Which biaxial strain in the (0001) plane gives TiSiC2 (P6_3mc) the wanted minimum direct gap

Goal: a minimum direct gap of 1.342 eV for TiSiC2 (P6_3mc), within 0.004 eV, by choice of biaxial strain in the (0001) plane. The runs are done with mBJ in VASP 6.6.1. Before the calculations, each structure was relaxed using PBE. The calculations can be set up for the following settings and no others: -1.5, 0, +1.5 and +3 %.

The first run, at 0 %, gives 1.304 eV. This is too low, and one run does not show which way to go. A second run at -1.5 % gives 1.262 eV. From the last two runs, a linear estimate gives roughly +1.4 %. The nearest setting is +1.5 %, with a result of 1.315 eV. The linear estimate from the last two runs is about +3.0 %. We use the closest setting, +3 %, and get 1.343 eV. The deviation from the target of 1.342 eV is within the tolerance, so no further runs are needed.